**Screening point defects in crystals that contain oxygen for a chosen change in volume per atom**

Out of 13 point defects in crystals that contain oxygen, we wanted the one whose change in volume per atom is 11.405 %, give or take 0.100 %. Each candidate was calculated in turn with PBEsol, using GPAW 26.7.0. The table below lists the distance to the site's neighbours for each candidate, as known from earlier calculations.

```
candidate  crystal structure                      defect  mean distance to neighbours (Å)
Ba2SiO4                 Pnma   N-doped, cell of 28 atoms                           1.7257
SiSn3O8                  R-3  Bi-doped, cell of 24 atoms                           2.2334
BaSrNb2O6             P4/mmm                     8.33% N                           1.9760
MgZn3O4                 P3m1   P-doped, cell of 32 atoms                           2.2241
Na14Mn2O9                P-3  As-doped, cell of 25 atoms                           2.7623
MgZn2O3                 P3m1                      25% Fe                           1.9926
SiO2                   I-4m2                      10% Bi                           2.0994
NbVO4                P-42_1m                     12.5% H                           2.1132
TiGe3O8                 C2/m                     6.25% N                           1.9392
AlInO3                    Cm                    16.7% Sn                           2.0421
ScAlIn2O6                 R3  Ti-doped, cell of 40 atoms                           2.0224
Ti2NbWO8                  Pm                     12.5% F                           2.1473
CsRbSb2O6              Fm-3m                      25% Sn                           2.1048
```

A helpful pattern from earlier work on point defects in crystals that contain oxygen is that those with a larger distance to the site's neighbours mostly have a larger change in volume per atom. We can use that to decide which candidate to try. The search begins with TiGe3O8 with 6.25% N. Its change in volume per atom is 0.791 %. Too low, so the next choice is a crystal whose distance to the site's neighbours is larger. That is As-doped Na14Mn2O9, at 2.7623 Å, and it comes out at 11.355 %. This is close enough to the target of 11.405 %, so the search ends here, after two runs.